This entry searches 14 crystals of space group R3 for one with a Debye temperature of 313 K, within 8 K. Candidates are calculated one by one with SevenNet-l3i5 in SevenNet 0.13.0. The table lists the mean atomic mass of all candidates, known beforehand.

| candidate | mean atomic mass (u) |
|---|---|
| AlGaIn2O6 | 42.2 |
| Cd2GeSnO6 | 51.2 |
| AlIn3O6 | 46.7 |
| Zn2GePbO6 | 50.7 |
| HfTiCd2O6 | 54.7 |
| CoNi3O6 | 33.1 |
| HfZn2SiO6 | 43.3 |
| Al2CdGeO6 | 33.5 |
| Lu2AlGaO6 | 54.3 |
| ScRuBi2O6 | 66.0 |
| Ru4SiGe3 | 81.3 |
| HfZn2GeO6 | 47.8 |
| CrFeCo6Si8 | 42.9 |
| HfZn2SnO6 | 52.4 |

For crystals of space group R3, earlier results indicate that the Debye temperature is mostly lower where the mean atomic mass is higher. The search uses this to decide which candidate to try.

First candidate: AlGaIn2O6, with 523 K.

That is too high. So the next candidate has a higher mean atomic mass: ScRuBi2O6, with 66.0 u. It gives 307 K.

This crystal meets the target. Done.